Aim of this series: the shear strain between [11-20] and [0001] giving InP (wurtzite) a minimum direct gap of 1.082 eV within 0.005 eV, found from runs with r2SCAN+D3(BJ) in the unnamed plane-wave code. Only the settings 0, +1.5, +3 and +4.5 % were available for runs.

Started at 0 %. Result: 1.178 eV. The result of the first run, made at an end of the range of settings, was too high. That left only the settings on one side. +3 % was tried next and gave 1.129 eV. The change went toward the target but did not reach it. A run further on, at +4.5 %, gave 1.085 eV. The search ended here, since the result was inside the tolerance. Total: three runs.